## Finding the biaxial strain in the (0001) plane at which TiSnS4 (P3m1) reaches a given volume per atom

The volume per atom of TiSnS4 (P3m1) depends on the biaxial strain in the (0001) plane. We seek the setting that gives 20.05 Å³, within 0.06 Å³, using calculations with MACE-MPA-0+D3(BJ) in MACE 0.3.16. Calculations are available only at the following settings: -2, -1, 0, +1 and +2 %.

At 0 %, the initial run gives 20.62 Å³. Because stretching a crystal usually gives it more volume, a result that is too high tells us on which side of the current setting to look. The next run uses −1 % and yields 20.32 Å³. Drawing a straight line through the two most recent points, we expect the target at roughly −1.9 %. The closest setting we can use is −2 %. It gives 20.01 Å³. This value is close enough to 20.05 Å³, and the search is complete after three runs.

We now collect the runs described above in a single table, keeping the order in which they were made.

| strain (%) | volume per atom (Å³) |
|---|---|
| 0 | 20.62 |
| −1 | 20.32 |
| −2 | 20.01 |